The target is a band gap of 4.434 eV, within 0.100 eV. There are 14 crystals that contain oxygen to choose from. Each is calculated in turn with PBEsol+D3 in GPAW 26.7.0. All structures come from an earlier relaxation with PBE.

All candidates have a known mean atomic mass. The table gives these values.

| candidate | structure | mean atomic mass (u) |
|---|---|---|
| LaAgO2 | P-6m2 | 70 |
| MgCd2PbO4 | Amm2 | 65 |
| SiGeO4 | P2_1/c | 27 |
| Al2GaInCd2O8 | Pm | 42 |
| Li2Al2Si3GeO12 | P1 | 21 |
| Al2TeO6 | P4_2/mnm | 31 |
| Mg3ZnO4 | Amm2 | 25 |
| In2CuSnO6 | P-6m2 | 51 |
| SiSb2O7 | P6_3/m | 38 |
| MgZn2CdO4 | Cm | 41 |
| MgO | P4_2/mnm | 20 |
| GaSbO4 | P3_121 | 43 |
| Ge3SnO8 | Cmmm | 39 |
| GaInO3 | R32 | 47 |

For crystals that contain oxygen, earlier results link the mean atomic mass and the band gap. A higher mean atomic mass mostly means a smaller band gap. The choice of candidates follows this rule. The search begins with GaInO3. Its band gap is 1.301 eV. The result is below the target. The next choice is Li2Al2Si3GeO12, with a lower mean atomic mass of 21 u. It gives 4.468 eV. This crystal is the one we looked for. The search ends here.